Using biaxial strain in the (001) plane to steer ScInN2 (C2/m) toward a chosen mean nearest-neighbour distance

At which biaxial strain in the (001) plane does the mean nearest-neighbour distance of ScInN2 (C2/m) reach 2.244 Å, within 0.001 Å? We answer this with PET-MAD-S 1.6+D3(BJ) calculations in UPET. We can only run the calculations at 0, +1, +2 and +3 %.

Run one is at 0 %. It gives 2.260 Å. The value from the first run, made at the extreme setting, is too high. With only one direction left, we take +1 % next. The result is 2.258 Å. This moved in the right direction, though not far enough. The next run is further on, at +3 %, and gives 2.230 Å. A linear estimate based on the last two runs gives +2.0 %. Next is +2 %, the closest available setting, with a result of 2.244 Å. This meets the target of 2.244 Å within the tolerance. The search is complete.

The table below lists all runs described above, in the order in which they were made.

```
strain (%)  mean nearest-neighbour distance (Å)
0                                         2.260
1                                         2.258
3                                         2.230
2                                         2.244
```